The aim here is to find the strain along [100] under uniaxial stress at which the volume per atom of CsCuAuCl3 (Ama2) equals 31.689 Å³ to within 0.030 Å³. The calculations use PBE as implemented in the unnamed code. Calculations are available only at -1.6, -0.8, 0, +0.8 and +1.6 %.

The first run, at 0 %, gives 31.972 Å³.

So far the value is too high. It is known that stretching a crystal usually gives it more volume. The next run accordingly used −0.8 % and obtained 31.831 Å³.

A straight line through the previous two results crosses the target at about −1.61 %. Taking the nearest available setting, −1.6 %, yields 31.684 Å³.

This meets the target 31.689 Å³ within the tolerance, and no further run is needed.